Among 15 crystals that contain nickel, we look for a mean nearest-neighbour distance of 1.6104 Å within 0.0200 Å, running PBE calculations in GPAW 26.7.0 for one candidate at a time.

For every candidate, the mean atomic mass is known in advance. The table lists it.

| candidate | mean atomic mass (u) |
|---|---|
| Mn2In8NiCu (P422) | 95.9 |
| Ni3Si (Cu3Au type) | 51.0 |
| AlNi2W (Heusler) | 82.1 |
| Sr2NiTeO6 (C2/m) | 45.8 |
| AlNiCuIr (R3m) | 85.4 |
| NiRh (P4/mmm) | 80.8 |
| CoNi2Pt2Si4 (P3m1) | 75.4 |
| CoNi2IrSi8 (P2/m) | 49.4 |
| NiAgSn2 (P-3m1) | 101.0 |
| NiPO4 (P3_121) | 25.6 |
| Al3NiCu2 (P-3m1) | 44.5 |
| NiCuSn2 (P-3m1) | 89.9 |
| TaNbNi6 (Pmm2) | 78.3 |
| NiRhMo6 (Pm-3) | 92.2 |
| Ni2PdIrSi4 (Pm) | 66.0 |

The search relies on earlier results for crystals that contain nickel, in which a higher mean atomic mass mostly comes with a larger mean nearest-neighbour distance.

The first candidate is Al3NiCu2, and its mean nearest-neighbour distance comes out at 2.5325 Å.

The last value lies above the target, so the next candidate needs a lower mean atomic mass. We choose NiPO4 (25.6 u), which gives 1.6095 Å.

With this result the crystal matches 1.6104 Å, and the search stops after two runs.